This part of the report searches 10 crystals that contain zinc for one with a minimum direct gap of 3.071 eV, within 0.100 eV, and the minimum direct gap of each candidate is calculated in turn with PBE in SIESTA.

The following table summarises the mean nearest-neighbour distance of each candidate as known from earlier calculations.

```
candidate  structure  mean nearest-neighbour distance (Å)
TiZnCS           R3m                                2.045
NaVZnO4         Cmcm                                1.840
MgZnO2         P-6m2                                2.036
ZnHgS2           R3m                                2.438
Ba2ZnN2       I4/mmm                                2.181
TiZnO3           R3c                                1.902
Zn3BeS4         P3m1                                2.272
CaZn2CdO4         Pm                                2.069
ZnIn2O4       spinel                                2.106
ZnCdHgS3        P3m1                                2.477
```

Among crystals that contain zinc, previous results suggest that when the mean nearest-neighbour distance is larger, the minimum direct gap is mostly smaller, so this relation was used to select candidates. The first candidate is Zn3BeS4, whose minimum direct gap comes out as 2.711 eV. The value is below the target, so the search moves to a candidate with a smaller mean nearest-neighbour distance. This is ZnIn2O4, whose mean nearest-neighbour distance is 2.106 Å, and it gives 1.136 eV. This does not fit the rule of thumb, since the result for ZnIn2O4 is further from the target, which means that more than the mean nearest-neighbour distance is involved, and the search continues. Because the last result is too low, NaVZnO4 was taken next, as its mean nearest-neighbour distance of 1.840 Å is smaller, and the calculation gives 3.298 eV. Drawing a straight line through the last two results, the target would be reached at a mean nearest-neighbour distance of about 1.868 Å, so the nearest remaining candidate, TiZnO3 (1.902 Å), was calculated next and gives 3.010 eV. TiZnO3 meets the target with 3.010 eV, so the search ends after four runs.